## Tuning the volume per atom of Co2Ni2SiGe3 (Pm) through the biaxial strain in the (001) plane

Our aim is a volume per atom of 13.123 Å³ for Co2Ni2SiGe3 (Pm), within 0.010 Å³, by choosing the biaxial strain in the (001) plane. We find the right setting through SevenNet-l3i5 calculations done with SevenNet. The settings open to us are limited to -0.8, 0, +0.8 and +1.6 %, so only these can be considered.

At 0 %, the first calculation yields 13.036 Å³. The result is too low. Physics helps with the next choice here: stretching a crystal usually gives it more volume. Following this, we move to +1.6 %, which gives 13.147 Å³. Since the target falls between the values at 0 % and +1.6 %, the next run is at +0.8 %, between these two settings. We obtain 13.092 Å³. Since the neighbouring settings +0.8 % and +1.6 % give results on either side of the target of 13.123 Å³, and both fall outside the tolerance, the search cannot succeed with the settings available. The nearer result belongs to +1.6 %, at 13.147 Å³. Linear interpolation between the two suggests a setting of about +1.25 %.